9 crystals that contain molybdenum. Looking for a volume per atom of 13.298 Å³ (within 0.200 Å³). One calculation per candidate, OFR2 in VASP 6.6.1.

Known mean atomic mass for each candidate:

```
candidate            mean atomic mass (u)
MgMoN2 (P6_3/mmc)                   37.07
HfMoSi (Ima2)                      100.84
VMo7C4 (P3m1)                       64.22
Mo2C (CdI2 type)                    67.97
WMo (CsCl type)                    139.90
NbMo2 (cubic Laves)                 94.94
Nb2CrMo3 (R-3m)                     87.61
WMo (P4/mmm)                       139.90
Mo2Si (P-62m)                       73.33
```

We pick using a trend seen before in crystals that contain molybdenum. Those with a higher mean atomic mass mostly have a larger volume per atom. The trend is not assumed beyond crystals that contain molybdenum.

First candidate: Mo2Si. Volume per atom: 14.413 Å³. The value is too high. With a lower mean atomic mass of 64.22 u, VMo7C4 is next and gives 12.198 Å³. Linear estimate for mean atomic mass: 68.74 u. Mo2C is closest among those left, with 67.97 u. Value 12.407 Å³. Search stopped. The results so far and the search rule say the wanted crystal should have a mean atomic mass between 67.97 u and 73.33 u. No untried candidate falls in that range. Closest result: Mo2C, with 12.407 Å³.